The aim is to find, among 13 films with (100) faces, one with an ionisation energy of 6.39 eV, give or take 0.20 eV. Candidates are calculated one by one with HSE06@PBE in GPAW 26.7.0. For the record, PBE was used to relax the crystal structures before these values were calculated. The table below shows each candidate's band gap, as found in earlier calculations.

```
candidate	crystal structure	film	band gap (eV)
YAlGaN3(100)	P2_1	15.3 Å	3.05
GaAlN2(100)	Pca2_1	8.2 Å	3.23
ZnCd2Se3(100)	I-4m2	4.3 Å	2.76
MgH2(100)	rutile	6.8 Å	4.32
KMgAs(100)	P4/nmm	9.2 Å	1.51
Li3AgBrCl3(100)	I4mm	5.2 Å	4.74
MgZnF4(100)	P-42_1m	7.1 Å	6.93
CdSO4(100)	Pmn2_1	13.1 Å	4.63
Ga2InN3(100)	Cmc2_1	10.0 Å	2.15
HfGeO4(100)	I-4m2	7.7 Å	4.26
AlGaO3(100)	C2/m	6.0 Å	4.80
Ga2SeS2(100)	Imm2	7.5 Å	3.21
Al3AsP2(100)	Pmn2_1	9.9 Å	1.69
```

Among films with (100) faces, a larger band gap has mostly gone with a higher ionisation energy in earlier results. That is used here to pick candidates.

1. Candidate one is MgZnF4(100), and it gives 10.84 eV.
2. Above target. Next is GaAlN2(100), chosen for its smaller band gap (3.23 eV), and it gives 6.50 eV.

That matches 6.39 eV closely enough, so this crystal is the one.